At which biaxial strain in the (001) plane does the mean nearest-neighbour distance of Si2GeSnO8 (P2/m) come to 1.8316 Å, within 0.0006 Å? Calculations with SevenNet-l3i5 in SevenNet give the answer. Results can be looked up for the settings -0.75, 0, +0.75 and +1.5 %, but not for any intermediate setting.

We start at +0.75 %, which gives 1.8358 Å.

Given that the value is too high and that stretching a crystal usually moves its atoms apart, the appropriate next setting is -0.75 %. It yields 1.8284 Å.

A linear estimate from the last two runs puts the target near -0.10 %. We use the closest available setting, 0 %, and get 1.8320 Å.

This meets the target within the tolerance. In total the search took three runs.